Which biaxial strain in the (110) plane brings the volume per atom of TiCo2Ir (P4/mmm) to 12.729 Å³? We accept results within 0.020 Å³. Each run is done with MACE at the MACE-MPA-0 level. Only the settings -1, -0.5, 0, +0.5 and +1 % are available for runs.

The first run, at -1 %, gives 12.567 Å³.

The search stands at a value that is too low. It is known that stretching a crystal usually gives it more volume. Following that, the next setting is -0.5 %. It gives 12.647 Å³.

From a linear estimate, the target lies at about +0.01 %. We pick 0 %, the nearest available setting, and get 12.729 Å³.

The result falls within the tolerance. The search is done, with three runs in total.

Below is a record of each run. The first row is the first run made.

\begin{tabular}{lr}
\hline
strain (\%) & volume per atom (Å³) \\
\hline
-1 & 12.567 \\
-0.5 & 12.647 \\
0 & 12.729 \\
\hline
\end{tabular}